Controlling the lattice parameter c of Ga2BAs3 (P3m1) with the pressure: a worked exercise

The task is to find the pressure that brings the lattice parameter c of Ga2BAs3 (P3m1) to 9.4037 Å, within 0.0020 Å. Each run is a calculation with r2SCAN in GPAW. The allowed settings are 0, 0.5, 1 and 1.5 GPa, and no others.

The first run is at 0 GPa. It gives 9.4329 Å.

The value so far is too high. We know that pressure usually shortens the lattice parameters. This tells us which side to search. The next setting is 0.5 GPa, and it gives 9.4186 Å.

We draw a straight line through the last two results. It meets the target near 1.02 GPa. We run at 1 GPa, the closest setting, and get 9.4042 Å.

This lies within the tolerance, so we are done.